Objective: one of 14 crystals that contain copper with a maximum zone-centre phonon frequency without LO shift of 222 cm⁻¹, to within 20 cm⁻¹. Method: SevenNet-0 in SevenNet, one candidate per run.

From earlier calculations, the candidates have the following volumes per atom:

| candidate | structure | volume per atom (Å³) |
|---|---|---|
| CuAgSn2 | P3m1 | 21.55 |
| Cu2ZnSnS4 | I-42m | 20.36 |
| Al2CuAg | Cm | 15.18 |
| CuBiTe2 | R-3m | 27.10 |
| CuBiC2O6 | R-3 | 11.63 |
| AlCu6Sn | Pmm2 | 13.43 |
| ZrAlCuAg | P4mm | 16.70 |
| Al3CuPt | P3m1 | 15.70 |
| Al6CoCu4Ru | P2/m | 13.79 |
| Ba3Cu3SiGe2 | R32 | 26.59 |
| Co2CuAg | R3m | 12.97 |
| CuAgPdSn | Pm | 16.74 |
| Ga4NiCu4Au | P4mm | 14.11 |
| InCuO | Pma2 | 17.40 |

Previous results for crystals that contain copper establish a tendency for the maximum zone-centre phonon frequency without LO shift to be lower where the volume per atom is larger. The search makes use of this. For ZrAlCuAg, the first candidate, the calculated maximum zone-centre phonon frequency without LO shift is 301 cm⁻¹. This is above the target, so the next candidate has a larger volume per atom: InCuO, with a volume per atom of 17.40 Å³. It gives 659 cm⁻¹. Contrary to the rule, the result for InCuO is further from the target. Volume per atom therefore does not fully control the result. The next candidate, Ba3Cu3SiGe2, has a larger volume per atom of 26.59 Å³, chosen because the last result was too high. Its result is 219 cm⁻¹. This crystal meets the criterion. The search ends after three runs.